Looking for the strain along [0001] under uniaxial stress that gives Al2GaN3 (P3m1) the wanted band gap

Goal for Al2GaN3 (P3m1): find the strain along [0001] under uniaxial stress at which its band gap reaches 2.860 eV, within 0.010 eV. We calculate this with PBEsol in VASP 6.6.1. The available settings are limited to 0, +1, +2 and +3 %, and the answer must be sought among these.

Run 1 at 0 % gives 2.953 eV.

Since the first run already used an extreme setting and its value was too high, the search can only move one way. +2 % is next and gives 2.763 eV.

The linear estimate says about +1.0 %. We ran the nearest available setting, +1 %, and got 2.862 eV.

That matches 2.860 eV within the tolerance. Search finished.